The task is to find, among 11 crystals of space group P4/nmm, a crystal whose basal-plane product of resistivity and mean free path is 10.52 ×10⁻¹⁶ Ω m² within 0.40 ×10⁻¹⁶ Ω m². Each candidate is calculated in turn with r2SCAN, using the unnamed code. Earlier calculations give the volume per atom of each candidate:

```
candidate  volume per atom (Å³)
NiRu                     12.080
AlCu2                    13.276
PdRu                     14.228
ScHfSb                   22.833
TiCuMo                   14.479
TaNbN                    13.095
ZrTiGe                   18.476
BaMgGa                   30.648
MgAu                     18.381
PtRu                     14.393
TaSiAs                   16.087
```

Among crystals of space group P4/nmm, a larger volume per atom mostly goes with a larger basal-plane product of resistivity and mean free path, as earlier results show. The search uses this to pick candidates. We start with NiRu and obtain 3.97 ×10⁻¹⁶ Ω m². The value falls short of the target. A crystal with a larger volume per atom is next, TaSiAs with 16.087 Å³, and it gives 34.55 ×10⁻¹⁶ Ω m². Linear estimate for the volume per atom: about 12.938 Å³. The nearest remaining candidate, TaNbN at 13.095 Å³, gives 7.10 ×10⁻¹⁶ Ω m². Joining the last two results by a straight line gives a volume per atom of about 13.468 Å³. Among those left, AlCu2, at 13.276 Å³, is nearest. Its result is 5.76 ×10⁻¹⁶ Ω m². Against the rule of thumb, AlCu2 moved the value away from the target. The volume per atom alone does not decide the outcome. Since the value is below the target, TiCuMo is chosen for its larger volume per atom (14.479 Å³). Result: 10.25 ×10⁻¹⁶ Ω m². This is the crystal sought. It was found after five runs.